The aim is to find which of 13 crystals that contain sulfur has a volume per atom of 16.07 Å³, within 0.30 Å³. The volume per atom is calculated for one candidate at a time with MACE-MPA-0 in MACE.

The candidates and their known mean atomic masses are listed in the table.

```json
[
  {"candidate": "InGeSbS4", "structure": "I-4m2", "mean atomic mass (u)": 62},
  {"candidate": "CaCoSO", "structure": "Cmcm", "mean atomic mass (u)": 37},
  {"candidate": "GeAs2Te2S2", "structure": "Imm2", "mean atomic mass (u)": 77},
  {"candidate": "La2CoNiS6", "structure": "R-3", "mean atomic mass (u)": 59},
  {"candidate": "Cr2CuS4", "structure": "spinel", "mean atomic mass (u)": 42},
  {"candidate": "CoNiSeS", "structure": "P-6m2", "mean atomic mass (u)": 57},
  {"candidate": "Cu4Te2SeS", "structure": "P3m1", "mean atomic mass (u)": 78},
  {"candidate": "FeAsS", "structure": "P2_1/c", "mean atomic mass (u)": 54},
  {"candidate": "ZnBeS2", "structure": "P3m1", "mean atomic mass (u)": 35},
  {"candidate": "K2Y2SO3", "structure": "Pm", "mean atomic mass (u)": 42},
  {"candidate": "ZnS2", "structure": "Pa-3", "mean atomic mass (u)": 43},
  {"candidate": "Sc2GaInS6", "structure": "P-6m2", "mean atomic mass (u)": 47},
  {"candidate": "CaOsS3", "structure": "cubic perovskite", "mean atomic mass (u)": 65}
]
```

The choice was guided by earlier results for crystals that contain sulfur, among which those with a higher mean atomic mass mostly also have a larger volume per atom. The first calculation, for GeAs2Te2S2, gives 25.43 Å³. This is too high, so a crystal with a lower mean atomic mass is next: CaCoSO, whose mean atomic mass is 37 u. It gives 16.25 Å³. This crystal meets the target within the tolerance, which ended the search after two runs.